This search covers 9 tantalum-doped crystals that contain sulfur. The target is a maximum gap near the Fermi level of 0.68 eV, within 0.02 eV. We run r2SCAN+D3(BJ) in VASP 6.6.1 for one candidate at a time.

Earlier calculations provide one more number per candidate, the distance to the site's neighbours. See the table.

```
candidate  crystal structure                      defect  mean distance to neighbours (Å)
TiSnSe2S2               P3m1  Ta-doped, cell of 24 atoms                           2.5369
WMoSe2S2                P3m1  Ta-doped, cell of 24 atoms                           2.4950
WMo3Se2S6                 Cm  Ta-doped, cell of 24 atoms                           2.4697
MoSeS                  P-6m2  Ta-doped, cell of 24 atoms                           2.4438
WS2                 P6_3/mmc  Ta-doped, cell of 24 atoms                           2.4318
MoS2                     R3m  Ta-doped, cell of 36 atoms                           2.4359
WMoTe2SeS                 Cm  Ta-doped, cell of 24 atoms                           2.6462
WMoSeS3                 P3m1  Ta-doped, cell of 24 atoms                           2.4359
GeSeS                   P3m1  Ta-doped, cell of 27 atoms                           2.5202
```

Which candidate comes next? For tantalum-doped crystals that contain sulfur, earlier results help. A larger distance to the site's neighbours there mostly means a smaller maximum gap near the Fermi level. First we calculate Ta-doped WMo3Se2S6. Its maximum gap near the Fermi level is 0.44 eV. The result is too low. Next comes a crystal with a smaller distance to the site's neighbours. We take Ta-doped WS2 (2.4318 Å) and get 0.68 eV. So this crystal is the one we wanted. We stop.